**Which of the crystals that contain fluorine has the Fermi velocity we want**

Calculations with r2SCAN in GPAW 26.7.0, made one candidate at a time, are used to find which of 10 crystals that contain fluorine reaches a Fermi velocity of 10.8 ×10⁵ m/s, within 0.1 ×10⁵ m/s.

For every candidate, the mean atomic mass is known in advance:

| candidate | mean atomic mass (u) |
|---|---|
| NaHgF2 (R-3m) | 65 |
| Cd2NF (P-3m1) | 64 |
| HfF2 (I4/mmm) | 72 |
| CuPbPF (P4/mmm) | 80 |
| Cu2NF (P-4m2) | 40 |
| CuF (zinc blende) | 41 |
| AgF (rock salt) | 63 |
| CuF (I4/mmm) | 41 |
| CuClF (half-Heusler) | 39 |
| VO2F (P4/mmm) | 25 |

For crystals that contain fluorine, past results indicate that the mean atomic mass and the Fermi velocity tend to rise together. A higher mean atomic mass therefore points to a higher Fermi velocity, which informs the next choice.

We start with HfF2, which gives 3.7 ×10⁵ m/s. Since the value is below the target, a crystal with a higher mean atomic mass comes next. CuPbPF, whose mean atomic mass is 80 u, yields 10.8 ×10⁵ m/s. This crystal is the one the search set out to find.